### Selecting among crystals that contain hydrogen by maximum zone-centre phonon frequency without LO shift

A maximum zone-centre phonon frequency without LO shift of 389.44 cm⁻¹, to within 60.00 cm⁻¹, is sought among 12 crystals that contain hydrogen. Each candidate in turn is calculated with PBE in GPAW. Earlier calculations provide the bulk modulus of every candidate, as listed in the following table.

```
candidate          structure  bulk modulus (GPa)
RbKH2                   R-3m                  13
CsRb3H2Br2            I4/mmm                  11
KCuH3       cubic perovskite                  55
Cs2HF                   R-3m                  15
CaReH9              P6_3/mmc                  42
CaMgH4                P2_1/m                  41
CsRbH2                  R-3m                  10
SrAgHSe               P4/nmm                  44
Rb2KScH6               Fm-3m                  19
Li2PdH4               I4/mmm                  32
BaScGeH                P-6m2                  45
SrReH9              P6_3/mmc                  37
```

Previous work on crystals that contain hydrogen shows that a higher bulk modulus usually goes with a higher maximum zone-centre phonon frequency without LO shift. Within crystals that contain hydrogen, this serves as a guide when choosing which candidate to calculate.

Beginning with SrAgHSe, the result is 843.86 cm⁻¹.

Since the result exceeds the target, Li2PdH4 is chosen next for its lower bulk modulus of 32 GPa. Its value is 1870.52 cm⁻¹.

The result for Li2PdH4 moved away from the target, against the rule of thumb, so bulk modulus is not all that counts. The search continues. Since the result exceeds the target, CsRb3H2Br2 is chosen next for its lower bulk modulus of 11 GPa. Its value is 374.22 cm⁻¹.

The search therefore ends here, after three runs, with this crystal as the answer.